Which pressure gives ScN (rock salt) a volume per atom of 11.213 Å³, within 0.040 Å³? To find out, we calculate the volume per atom with r2SCAN in VASP at several settings. We can carry out runs at 0, 5, 10, 15 and 20 GPa and at no other settings.

The search opens with a run at 0 GPa, which gives 11.466 Å³. So far the value is too high. Physics gives a clear hint here: pressure lowers the volume per atom. Following that hint, we move to 5 GPa and obtain 11.212 Å³. That is close enough to the target of 11.213 Å³, so we stop.